Using revPBE in VASP, runs at several settings of biaxial strain in the (001) plane are made until the mean nearest-neighbour distance of Si7Ge (P-4m2) lies within 0.0020 Å of 2.3564 Å. Results can be obtained for -3, -2, -1 and 0 %, and for no other settings.

The first run, at 0 %, gives 2.3870 Å. Known from physics: stretching a crystal usually moves its atoms apart. With the current value too high, the search moves to -2 % and obtains 2.3666 Å. The straight line through the last two points meets the target near -3.0 %. Next, then, is -3 %, with 2.3566 Å. Since this lies within the tolerance of the target value, no further runs are needed.

Each run mentioned above appears in the following table, in the order it was made.

| strain (%) | mean nearest-neighbour distance (Å) |
|---|---|
| 0 | 2.3870 |
| -2 | 2.3666 |
| -3 | 2.3566 |